Pressure and the lattice parameter a of InBSbAs (R3m)

The task is to find the pressure at which the lattice parameter a of InBSbAs (R3m) reaches 3.3504 Å, within 0.0020 Å. PET-OMat-S calculations in UPET provide the answer. We can run calculations only at 0, 1, 2 and 3 GPa.

A first calculation at 2 GPa returns 3.3337 Å.

The current result is too low, and pressure usually shortens the lattice parameters. The search therefore tries 0 GPa next and obtains 3.3512 Å.

This is close enough to 3.3504 Å to meet the tolerance, so no further runs follow.

Exactly 3.3504 Å falls at approximately 0.09 GPa when we interpolate between runs.